**The pressure that gives Ti (bcc) a chosen mean nearest-neighbour distance**

The task is to find a pressure for Ti (bcc). At that pressure, the mean nearest-neighbour distance should be 2.70 Å, within 0.01 Å. Calculations with EAM in LAMMPS answer this. The settings at which a calculation may be performed are restricted to 0, 5, 10 and 20 GPa.

A first calculation at 0 GPa gives 2.80 Å.

So far the result was too high. It is known that pressure usually brings the atoms closer together. That pointed to 10 GPa as the next setting. The run gave 2.74 Å.

A straight line through the last two runs reaches the target at about 16.7 GPa. The nearest available setting is 20 GPa. It gives 2.70 Å.

This result is within the tolerance. In total the search used three runs.